Which biaxial strain in its plane brings the ionisation energy of ZrTiSn2S8 (single layer) to 6.581 eV? We accept results within 0.010 eV. Each run is done with VASP at the PBE level. Runs are only possible at 0, +1, +2 and +4 %.

Starting point: +4 %. This gives 6.630 eV.

Run one sat at the edge of the available settings. The value it gave was too high. So the search can only move one way from here. Next up is +1 %, which gives 6.543 eV.

A straight line through the last two runs reaches the target at about +2.3 %. The nearest available setting is +2 %, which gives 6.614 eV.

The search ends without a match. The target, 6.581 eV, falls between the results for the neighbouring settings +1 % and +2 %. Both miss it by more than the tolerance. +2 % comes closest, at 6.614 eV. Interpolating linearly gives about +1.5 %.